Finding the share of Sn replaced by Ge that gives CdSnAs2 (I-42d) a chosen volume per atom

At what share of Sn replaced by Ge does the volume per atom of CdSnAs2 (I-42d) reach 26.8 Å³, to within 0.2 Å³? We answer this with PET-MAD-S 1.6 calculations in UPET. Calculations are available only at 0, 25, 50, 75 and 100 %, so the answer has to be one of these settings.

We begin at 25 % and obtain 27.6 Å³. This is too high, and a single run does not tell us which way to move, so a second run is made at 75 %. It gives 26.0 Å³. Fitting a straight line to the last two runs puts the target at about 50 %. We take 50 %, as close as we can get, and find 26.8 Å³. This lies within the tolerance, so 26.8 Å³ counts as reached after three runs in total.